At what pressure does the lattice parameter c of SiSnC3 (R3m) reach 38.21 Å, to within 0.03 Å? We answer this with calculations using LDA in CP2K 2026.2. It should be borne in mind that the computations are limited to 0, 4, 8 and 12 GPa.

A first calculation at 0 GPa yields 38.80 Å. Our value is too high at this stage. Since pressure usually shortens the lattice parameters, the next setting to try is 4 GPa, and it gives 38.59 Å. Drawing a straight line through the two most recent results, we expect the target near 11.2 GPa. We therefore run at 12 GPa, the closest setting to hand, and obtain 38.21 Å. The value is now close enough to 38.21 Å, and no further runs are needed.